We want to find the pressure at which the volume per atom of RbI (rock salt) comes to 40.6 Å³, to within 0.7 Å³, and use PBEsol calculations in Quantum ESPRESSO for this purpose. The calculations can only be run at the following settings: 0, 1, 2 and 4 GPa.

Our first run is at 2 GPa. It gives 42.6 Å³.

As pressure lowers the volume per atom, and the present value is too high, the search moves towards 4 GPa. With this setting we obtain 39.3 Å³.

The settings 2 GPa and 4 GPa are neighbours in the available range, and the target of 40.6 Å³ lies between their results, yet neither result falls within the tolerance. The closer of the two is 4 GPa, with 39.3 Å³. A straight line between the two results reaches the target at about 3.2 GPa.